### Going through crystals of three elements to match an effective electron mass

Let's search 13 crystals of three elements for one whose effective electron mass comes to 0.9 mₑ, within 0.1 mₑ, calculating one candidate at a time with BLYP in VASP.

Here is the minimum direct gap for every candidate, taken from earlier calculations:

```
candidate             minimum direct gap (eV)
LiGaC (half-Heusler)                    1.369
YAlO3 (Cc)                              3.760
GeSiC2 (R3m)                            2.973
TiSiC2 (P-4m2)                          0.470
Al3InO6 (R3)                            3.522
ZrSiC2 (R3m)                            1.109
Al4SbAs3 (P-43m)                        0.804
ZrCdN2 (P3m1)                           1.102
TiSiC2 (R3m)                            1.387
ScAlO3 (Cc)                             4.144
HfSiC2 (R3m)                            1.353
MgCN2 (R-3m)                            4.678
MgZrN2 (P3m1)                           2.968
```

Here is what guides the choice: among crystals of three elements, a larger minimum direct gap mostly goes with a larger effective electron mass, going by earlier results.

We start with Al4SbAs3, whose effective electron mass comes out as 0.1 mₑ. The result lies below the target. The next candidate therefore has a larger minimum direct gap, namely ScAlO3 at 4.144 eV, and gives 0.7 mₑ. This undershoots. The search turns to MgCN2, whose minimum direct gap is larger at 4.678 eV. The result is 0.9 mₑ. Here we have it: this crystal is the one we wanted.